The aim is to find the biaxial strain in the (001) plane at which V4Zn5 (I4/mmm) has a strain normal to the plane of -0.9 %, within 0.2 %. The strain normal to the plane is calculated with MACE-MPA-0 in MACE. The available settings are limited to -1.6, -0.8, +0.8 and +1.6 %.

The search begins at +1.6 %, with a result of -2.0 %. Given that a crystal that is stretched in a plane usually gets thinner across it and that the present value is too low, the next run uses +0.8 %. Its result is -1.0 %. The target value -0.9 % is reached within the tolerance, which ends the search.